Finding a target elastic constant C11 within crystals of space group P-43m that contain carbon

I look among 8 crystals of space group P-43m that contain carbon for one with an elastic constant C11 of 134 GPa within 2 GPa, calculating each candidate in turn with PET-MAD-S 1.6 in UPET 0.3.1. The formation energy of each candidate is known from earlier calculations and is listed below.

```
candidate  formation energy (eV/atom)
Ge7C                           0.2894
Si4Ge3C                        0.1850
Ti4GeC3                       −0.0823
Zr4GeC3                       −0.2411
GeSn4C3                        0.7680
Si7C                           0.1656
Nb4Ge3C                        0.4916
Ta4GeC3                        0.0570
```

Earlier results for crystals of space group P-43m that contain carbon show that those with a higher formation energy mostly have a lower elastic constant C11. I used this to choose among the candidates.

Si4Ge3C comes first, and its elastic constant C11 is 165 GPa. Since the value is above the target, I choose Nb4Ge3C, whose formation energy is higher at 0.4916 eV/atom. Its result is 112 GPa. The last two results, joined by a straight line, suggest a formation energy of about 0.3643 eV/atom. I take Ge7C (0.2894 eV/atom) as the nearest candidate left and get 134 GPa. So this crystal is the one I was looking for, found after three runs.